**Searching among crystals that contain nitrogen for a given density**

Which of 13 crystals that contain nitrogen has a density of 6.9 g/cm³, within 0.5 g/cm³? To find out, the density is calculated with PBE in VASP for one candidate at a time.

The table below lists the mean atomic mass of each candidate, which is already known.

\begin{tabular}{lr}
\hline
candidate & mean atomic mass (u) \\
\hline
Cs2CaPtC6N6 (Fm-3m) & 41.07 \\
Zr3TiN4 (Pm-3m) & 47.20 \\
C3N (Fm-3m) & 12.51 \\
MnN (Fd-3m) & 34.47 \\
Ta2N (I4/mmm) & 125.30 \\
Lu2AlN3 (P6/mmm) & 69.82 \\
SiGe2N (P-6m2) & 46.84 \\
Al6N (P-3m1) & 25.13 \\
TaAl2N3 (P6/mmm) & 46.16 \\
VAl4N2 (P1) & 26.70 \\
Ta3N2 (P-6m2) & 114.17 \\
LaNb2N2 (I4/mmm) & 70.55 \\
Si4N (P6/mmm) & 25.27 \\
\hline
\end{tabular}

Earlier results for crystals that contain nitrogen show that those with a higher mean atomic mass mostly have a higher density. This trend guides the choice of candidates.

Calculated first, Ta2N has a density of 15.8 g/cm³. With the last value too high, Zr3TiN4 is taken next, as its mean atomic mass (47.20 u) is lower. The calculation yields 6.8 g/cm³. Here the target of 6.9 g/cm³ is met, and the crystal in question has been found after two runs.